Screening crystals of space group P6/mmm that contain boron for a target Debye temperature

Out of 8 crystals of space group P6/mmm that contain boron, I want one whose Debye temperature comes to 1232.47 K within 20.00 K. The calculations use PBEsol in the unnamed plane-wave code, and I do them for one candidate at a time. From earlier calculations I already have the volume per atom of every candidate. They are listed here.

\begin{tabular}{lr}
\hline
candidate & volume per atom (Å³) \\
\hline
HfB2 & 9.733 \\
TaB2 & 9.029 \\
ThLaRu6B4 & 13.261 \\
ZrNbB4 & 9.554 \\
TiNbB4 & 8.723 \\
HfNbB4 & 9.396 \\
ZrB2 & 10.076 \\
TiB2 & 8.371 \\
\hline
\end{tabular}

Earlier results for crystals of space group P6/mmm that contain boron show that those with a larger volume per atom mostly have a lower Debye temperature. This relation guides the choice among the candidates. The first candidate is ThLaRu6B4, with a Debye temperature of 441.22 K. Below the target, so next comes TiNbB4, whose volume per atom is smaller at 8.723 Å³. It gives 1046.55 K. The value lies below the target, which points to a smaller volume per atom. The next candidate is TiB2, with 8.371 Å³, and it yields 1229.60 K. That matches the target of 1232.47 K, and the search ends after three runs.